Finding a crystal with a required surface energy among films with (010) faces

In this example we ask which of 15 films with (010) faces has a surface energy of 0.5 J/m², within 0.1 J/m². The surface energy is calculated for one candidate at a time, using rigid-ion Morse in LAMMPS 22 Jul 2025.

The following table gives the mean nearest-neighbour distance for every candidate. These values were obtained in earlier calculations.

| candidate | crystal structure | film | mean nearest-neighbour distance (Å) |
|---|---|---|---|
| Zn2SiO4(010) | Pbam | 14.0 Å | 1.84 |
| Mg2ZnO3(010) | Immm | 6.4 Å | 2.10 |
| TiGeO4(010) | Cmmm | 16.1 Å | 1.88 |
| Li5AlO4(010) | Pmmn | 6.4 Å | 1.83 |
| SrZnO2(010) | Pnma | 6.6 Å | 2.06 |
| GeSnO4(010) | Cmmm | 13.3 Å | 1.90 |
| BaSr4O5(010) | Immm | 5.2 Å | 2.59 |
| SrCa3O4(010) | C2/m | 5.2 Å | 2.38 |
| ZrTiO4(010) | P2_12_12 | 7.7 Å | 1.93 |
| Al2SiGeO7(010) | Cm | 7.9 Å | 1.70 |
| Sr3Ca2O5(010) | C2/m | 7.0 Å | 2.41 |
| MgZnO2(010) | Cm | 5.0 Å | 1.93 |
| MgSc2GeO6(010) | P2_1/c | 10.6 Å | 1.92 |
| MgZn2O3(010) | Imm2 | 9.7 Å | 1.93 |
| MgZn3O4(010) | Amm2 | 11.9 Å | 1.93 |

To choose among the candidates, we can draw on earlier results for films with (010) faces. In these, crystals with a larger mean nearest-neighbour distance mostly have a lower surface energy.

1. For the first run we choose Sr3Ca2O5(010), and obtain 1.2 J/m².
2. Because this is too high, the next run is for BaSr4O5(010), a crystal with a larger mean nearest-neighbour distance (2.59 Å). It yields 0.6 J/m².

With this result we have found the crystal we were looking for, and no further candidates need to be examined.